To find the pressure that gives HfVWC3 (P-3m1) a lattice parameter c of 14.9450 Å (within 0.0100 Å), I ran MACE 0.3.16 with MACE-MPA-0 at several settings. We can only run it at 0, 5, 10 and 15 GPa.

At 0 GPa, the result was 15.1844 Å. The value so far is too high. We know that pressure usually shortens the lattice parameters. So I tried 10 GPa next. It gives 15.0163 Å. A straight line through the last two runs reaches the target at about 14.2 GPa. The nearest available setting is 15 GPa. It gave 14.9386 Å. This lies within the tolerance of the target. The search took three runs.